# Searching crystals of space group C2 for a desired formation energy

Using PBEsol in VASP, we went through 10 crystals of space group C2 one candidate at a time, looking for one with a formation energy of −1.27 eV/atom, within 0.04 eV/atom. The following table collects the volume per atom for each candidate, as obtained in earlier calculations.

| candidate | volume per atom (Å³) |
|---|---|
| Ta3Si2Ge4 | 15.3 |
| Hf2Se3S | 30.5 |
| ZrHfTi4N6 | 10.1 |
| Ga2Au2TeS3 | 22.8 |
| VSn3Se2S6 | 23.0 |
| Y2ScAl2GaN6 | 11.2 |
| Sc3Al2InN6 | 10.5 |
| BeAg2SiS4 | 18.8 |
| K2Hg3Si2S8 | 25.1 |
| Nb2Ag2N3F3 | 12.7 |

In earlier results for crystals of space group C2, candidates with a larger volume per atom mostly also had a higher formation energy, so we let the volume per atom steer the search. We begin with Ta3Si2Ge4, whose formation energy comes out at −0.38 eV/atom. Since the value is too high, the next candidate should have a smaller volume per atom. We chose ZrHfTi4N6, with 10.1 Å³, and found −1.92 eV/atom. Drawing a straight line through the last two points, we expect the target at a volume per atom of roughly 12.3 Å³. Nb2Ag2N3F3, at 12.7 Å³, is the nearest of those remaining and gives −1.26 eV/atom. That result lies within the tolerance, which makes this crystal the one sought. The search took three runs in total.